Finding a crystal with a given mean nearest-neighbour distance among crystals of space group P3m1

The search covers 13 crystals of space group P3m1, with the goal of a mean nearest-neighbour distance of 2.20 Å within 0.03 Å. One candidate at a time is calculated with PBEsol, run in VASP.

The mean atomic mass of each candidate is known beforehand and appears in the table below.

```
candidate   mean atomic mass (u)
HfNb2Mo3N6                 61.35
SrGaGeH                    57.75
TiMoGe                     72.15
Mn5Co9                     57.51
Ga5BP2N4                   39.78
ZnCdHgTe3                 126.86
Mg5Hg3SeS7                 64.17
Al2In6AsP7                 64.66
Ag5Au4Sb3                 141.04
HfZnN2                     67.97
CrWCN                      65.46
YGa3In2N6                  50.98
Ta2Nb2C3N                  74.72
```

Among crystals of space group P3m1, a higher mean atomic mass has mostly gone together with a larger mean nearest-neighbour distance in earlier results, and the search uses this as a guide.

We begin with TiMoGe, for which the calculation gives 2.60 Å. The result lies above the target, so the next choice is YGa3In2N6, with a lower mean atomic mass of 50.98 u. This gives 2.00 Å. Joining the last two results with a straight line points to a mean atomic mass of about 58.04 u. Among those still untried, SrGaGeH (57.75 u) is nearest, and its result is 2.11 Å. A straight line through the last two results puts the target at a mean atomic mass of about 63.29 u. Of the candidates left, Mg5Hg3SeS7 (64.17 u) comes nearest, and it gave 2.48 Å. The value is above the target. The next candidate therefore has a lower mean atomic mass: HfNb2Mo3N6, at 61.35 u, gives 2.18 Å. The result falls within the tolerance, so this crystal is the one sought, found after five runs.